Locating a required defect formation energy among point defects in crystals that contain oxygen

This search aims to identify, among 9 point defects in crystals that contain oxygen, one whose defect formation energy equals 9.791 eV within 0.600 eV. The defect formation energy of each candidate is computed individually with r2SCAN in the unnamed plane-wave code.

Values of the outward shift of the neighbours from earlier calculations are available for all candidates and are collected below.

| candidate | crystal structure | defect | mean outward shift of neighbours (Å) |
|---|---|---|---|
| CdSbO3 | R3 | Cd vacancy (site 2 of 2), cell of 29 atoms | 0.151 |
| ZrHf3O8 | Amm2 | O vacancy (site 5 of 6), cell of 23 atoms | -0.071 |
| Ba2ZrSnO6 | P4/mmm | Ba vacancy, cell of 29 atoms | 0.094 |
| Pb2TeO5 | C2/m | Te-on-Pb antisite (site 2 of 2), cell of 32 atoms | -0.136 |
| LuScB2O6 | R-3 | Lu vacancy, cell of 39 atoms | 0.134 |
| Ba2NbGaO6 | P4/mmm | Nb vacancy, cell of 39 atoms | 0.225 |
| Ba2TiRuO6 | P4/mmm | O vacancy (next to 2 Ru), cell of 39 atoms | 0.005 |
| ThZrTiO6 | Cm | Ti-on-Th antisite, cell of 36 atoms | -0.268 |
| Ba3Sn2PbO9 | P-3m1 | Ba vacancy (site 2 of 2), cell of 29 atoms | 0.062 |

The choice of the next candidate is guided by earlier results for point defects in crystals that contain oxygen, in which a larger outward shift of the neighbours is mostly accompanied by a higher defect formation energy.

For the Lu vacancy in LuScB2O6, the first candidate, the result is 15.582 eV.

Because the result lies above the target, the choice falls on a crystal with a smaller outward shift of the neighbours, namely the O vacancy in Ba2TiRuO6 (0.005 Å). The calculated value is 3.875 eV.

A linear estimate through the last two points indicates an outward shift of the neighbours of about 0.070 Å for the target. The remaining candidate nearest to this is the Ba vacancy in Ba3Sn2PbO9, at 0.062 Å, which gives 10.260 eV.

The result matches the target of 9.791 eV within the tolerance, so this crystal is the one sought, found after three runs.